Screening films with (100) faces by work function

Task: which of 10 films with (100) faces has a work function of 3.919 eV, within 0.090 eV? We calculate the work function with PBEsol in GPAW 26.7.0, one candidate at a time. For each candidate, the mean nearest-neighbour distance is known from earlier work. Here are the values.

| candidate | crystal structure | film | mean nearest-neighbour distance (Å) |
|---|---|---|---|
| SrCu2Ge2(100) | I4/mmm | 6.3 Å | 2.562 |
| CuAu3Sn4(100) | C2/m | 5.4 Å | 2.658 |
| NbWSi2Ge2(100) | C2/m | 16.3 Å | 2.614 |
| Bi2SO2(100) | I4/mmm | 5.7 Å | 2.360 |
| FeB2(100) | Pnma | 7.2 Å | 1.794 |
| Ba3Ge2(100) | P4_32_12 | 9.4 Å | 2.990 |
| ScCo2Si2(100) | I4/mmm | 7.5 Å | 2.335 |
| Hf2GaSi(100) | Pmn2_1 | 7.4 Å | 2.598 |
| RbMnSb(100) | P4/nmm | 6.9 Å | 2.868 |
| NbAl3(100) | I4/mmm | 7.6 Å | 2.687 |

We use a trend from earlier results. In films with (100) faces, a larger mean nearest-neighbour distance usually comes with a smaller work function. The search begins with Bi2SO2(100), which gives 4.324 eV. Too high. We move to a larger mean nearest-neighbour distance and choose SrCu2Ge2(100), whose mean nearest-neighbour distance is 2.562 Å. The result is 3.937 eV. This matches the target of 3.919 eV. The search ends here.